## Step by step: matching a target change in volume per atom among point defects in crystals that contain oxygen

The task is to pick, from 11 point defects in crystals that contain oxygen, a crystal whose change in volume per atom is 1.29 %, give or take 0.30 %. Each candidate is calculated in turn with MACE-MPA-0, using MACE 0.3.16. For each candidate, the distance to the site's neighbours is already known from earlier calculations. The table that follows lists them.

```
candidate  crystal structure                                                               defect  mean distance to neighbours (Å)
BaAl2O4               P6_322                                            P-doped, cell of 42 atoms                            2.295
Y2TaNbO8                  C2                                                              12.5% N                            1.931
TiCdAg2O4              P-3m1                                           Ta-doped, cell of 32 atoms                            2.056
La6In2CO              P4/mmm                                                             3.33% Ba                            2.860
MgAl2O4                 Cmcm                                           Se-doped, cell of 70 atoms                            2.294
TiSiO4                  P321                                            B-doped, cell of 36 atoms                            1.467
HfO2                  rutile                                                              12.5% N                            2.073
ZrHfSi2O8              I-4m2                                                             12.5% Al                            1.752
YAlO3                   Imma                                           Hf-doped, cell of 40 atoms                            2.160
InCu3O2                 R-3m                                                             16.7% Pb                            2.683
MgZnO2                  Cmmm  Ga-doped, +1.6% biaxial strain in the (001) plane, cell of 32 atoms                            1.901
```

Among point defects in crystals that contain oxygen, a larger distance to the site's neighbours mostly goes together with a larger change in volume per atom, as earlier results show. This gives us a useful hint for choosing the next candidate.

To begin, we calculate B-doped TiSiO4 and obtain a change in volume per atom of −3.40 %. Since the value is too low, a crystal with a larger distance to the site's neighbours is chosen next. This is Ta-doped TiCdAg2O4, with 2.056 Å, and it gives 1.75 %. To bring the value down, a crystal with a smaller distance to the site's neighbours is needed. Y2TaNbO8 with 12.5% N, with a distance to the site's neighbours of 1.931 Å, gives 1.42 %. We can stop here: this crystal meets the target of 1.29 %.